### The band gap of GaIn2Se3 (single layer) and the strain along a shortest lattice vector under uniaxial stress needed to reach a given value

Using PBEsol in VASP 6.6.1, we search for the strain along a shortest lattice vector under uniaxial stress at which the band gap of GaIn2Se3 (single layer) equals 1.633 eV to within 0.007 eV. We should keep in mind that runs are possible only at -1, -0.5, 0, +0.5 and +1 %.

Our first run is made at -0.5 % and returns 1.655 eV. That lies above the target. With only one run we do not yet know which way to move, so we add a run at +0.5 %, which yields 1.587 eV. A linear estimate from the last two runs places the target near -0.18 %. The nearest setting we can use is 0 %, and there the calculation gives 1.621 eV. No available setting meets the target of 1.633 eV. It lies between the results for -0.5 % and 0 %, which are neighbours, but both miss the tolerance. Of these, 0 % comes closest with 1.621 eV, and linear interpolation places the target at about -0.18 %.